At which biaxial strain in the (001) plane does the density of InAg6Sn (P4/mmm) come to 9.57 g/cm³, to within 0.01 g/cm³? This is answered here by MACE-MPA-0 calculations using MACE 0.3.16. Runs are limited to the following settings: -4.5, -3, -1.5 and 0 %.

The search is begun at 0 %, where 9.49 g/cm³ is found.

Because stretching a crystal usually lowers its density, a value that is too low indicates on which side the search should continue. Accordingly, -1.5 % is tried next, and 9.57 g/cm³ is obtained. With this result inside the tolerance, the search is complete after two runs.